The question addressed is which of 13 crystals that contain lithium reaches a minimum optical phonon frequency of 174.5 cm⁻¹, within 8.0 cm⁻¹. The minimum optical phonon frequency is obtained candidate by candidate from optB88-vdW calculations in CP2K. As a basis for the selection, the table lists the previously known mean atomic mass of each candidate.

```
candidate     structure  mean atomic mass (u)
Li3NbS4           P-43m                 30.25
Li2BrCl            P3m1                 32.31
Li2AlPt           F-43m                 58.99
LiTaTe2        P6_3/mmc                110.77
LiCuCl2          P4/mmm                 35.35
LiGaS2            I-42d                 35.20
LiZnP      half-Heusler                 34.43
Li2GaInS4           I-4                 40.83
LiAlS2             R-3m                 24.51
Li2AlAg           F-43m                 37.18
LiTaSe2        P6_3/mmc                 86.46
LiH            P6_3/mmc                  3.97
LiCuBrCl           P3m1                 46.46
```

Earlier results for crystals that contain lithium show that those with a higher mean atomic mass mostly have a lower minimum optical phonon frequency. This guides the choice of candidates.

The search begins with Li3NbS4, which gives 96.4 cm⁻¹. The value is below the target. A lower mean atomic mass is therefore sought, and LiH (3.97 u) is calculated next, giving 347.0 cm⁻¹. According to a linear estimate based on the last two results, the target corresponds to a mean atomic mass of about 22.06 u. LiAlS2, at 24.51 u, is the closest candidate remaining and gives 182.5 cm⁻¹. It is thus the crystal that was sought, and the search ends here.